### Selecting from crystals that contain nickel by formation energy

This search covers 13 crystals that contain nickel and targets a formation energy of 0.184 eV/atom within 0.040 eV/atom. The formation energy is calculated for each candidate in turn, with AM05 in VASP.

We start from the volume per atom of the candidates, as found in earlier calculations.

```
candidate            volume per atom (Å³)
MnNiAgGe (F-43m)                    13.79
NiSi2 (I4/mmm)                      12.33
NbNi2Si2 (I4/mmm)                   12.64
NiC (rock salt)                      8.08
Sr2NiCuP2 (P-6m2)                   19.81
NiAuSn (I4/mmm)                     16.89
CoNi2Pd (F-43m)                     11.66
ThNi2 (cubic Laves)                 15.60
MnNi2Pd3Ge3 (Amm2)                  13.69
In2Ni3Ag (P6/mmm)                   16.39
Al3NiCuRu (Amm2)                    12.60
NiSi2 (fluorite)                    12.96
ZnNiRu2 (P4/mmm)                    12.55
```

Since earlier results for crystals that contain nickel mostly pair a larger volume per atom with a lower formation energy, we choose candidates accordingly.

Starting with MnNiAgGe, we obtain a formation energy of 0.109 eV/atom.

Since the value falls short, we try MnNi2Pd3Ge3, whose volume per atom is smaller at 13.69 Å³. It gives -0.351 eV/atom.

For MnNi2Pd3Ge3, the value went the wrong way despite its volume per atom, which shows that other factors matter too. The search goes on. Since the value falls short, we try CoNi2Pd, whose volume per atom is smaller at 11.66 Å³. It gives 0.170 eV/atom.

This crystal fits the search, and no further candidates need to be checked.